**Selection of a crystal from crystals of space group Pm-3m that contain carbon by its shear modulus**

Which of 11 crystals of space group Pm-3m that contain carbon has a shear modulus of 38.5 GPa, within 6.0 GPa? The shear modulus is calculated for one candidate at a time, with PET-MAD-S 1.6 in UPET.

The following table lists the candidates together with their formation energy, taken from earlier calculations.

| candidate | formation energy (eV/atom) |
|---|---|
| HfTa3C4 | −0.8302 |
| NbW3C4 | 0.0216 |
| Ti4C3N | −1.3107 |
| Sc3GaC | −0.8210 |
| La3ScC | 0.0167 |
| Y3PbC | −0.7544 |
| Hf3TaC4 | −1.0406 |
| Mg3GaC | 0.0920 |
| Sc3SnC | −0.9238 |
| V4C | −0.1625 |
| La3YC | −0.0172 |

Among crystals of space group Pm-3m that contain carbon, a higher formation energy has mostly been found together with a lower shear modulus in earlier results, and the selection was guided accordingly.

1. The calculation for the first candidate, Hf3TaC4, yields 170.2 GPa.
2. With the result too high, NbW3C4 is taken next, as its formation energy of 0.0216 eV/atom is higher. It gives 126.3 GPa.
3. Since the value is too high, a candidate with a higher formation energy is chosen. Mg3GaC (0.0920 eV/atom) gives 37.9 GPa.

The target of 38.5 GPa is matched within the tolerance by this crystal, and the search was closed after three runs.